# Finding the biaxial strain in the (001) plane that gives TiRh (P4/mmm) the wanted density

This memo records a search for the biaxial strain in the (001) plane at which TiRh (P4/mmm) reaches a density of 8.52 g/cm³, give or take 0.01 g/cm³. All runs use r2SCAN+rVV10 in VASP. Runs are available only at -2, -1, 0, +1 and +2 %.

A first calculation at 0 % yields 8.54 g/cm³. It is known that stretching a crystal usually lowers its density. The value I have is too high, so I stepped to +1 % on the appropriate side and obtained 8.48 g/cm³. No setting meets the target. The target of 8.52 g/cm³ lies between the results for 0 % and +1 %, which are neighbours, but neither is within tolerance. The closest is 0 % with 8.54 g/cm³. A straight line between the two results reaches 8.52 g/cm³ at about +0.3 %.